The problem is to find the pressure at which the lattice parameter c of InCuO (C2/c) reaches 10.145 Å, within 0.060 Å. Calculations with PBEsol in VASP are used to answer it. Calculations are available only at the following settings: 0, 2.5, 5 and 10 GPa.

At 0 GPa, the initial run gives 10.036 Å. The first run was placed at one end of the range of settings, and its result came out too low. Only settings on one side are left to try, so the search moves to 2.5 GPa, which gives 10.332 Å. No available setting meets the target of 10.145 Å. It lies between the results for the neighbouring settings 0 GPa and 2.5 GPa, but both fall outside the tolerance. The nearest result is that for 0 GPa, namely 10.036 Å, and linear interpolation places the target at about 0.9 GPa.